This search asks at which biaxial strain in the (110) plane the mean nearest-neighbour distance of Li2S (antifluorite) reaches 2.479 Å, within 0.001 Å. PBE calculations in Quantum ESPRESSO 7.5 answer it. Runs exist only at the following settings: 0, +1.2, +2.4 and +3.6 %.

The first run, at 0 %, gives 2.471 Å.
Because the value is too low and stretching a crystal usually moves its atoms apart, the search chooses +2.4 % next. That run returns 2.479 Å.
That matches the target of 2.479 Å within the tolerance, and the search ends after two runs.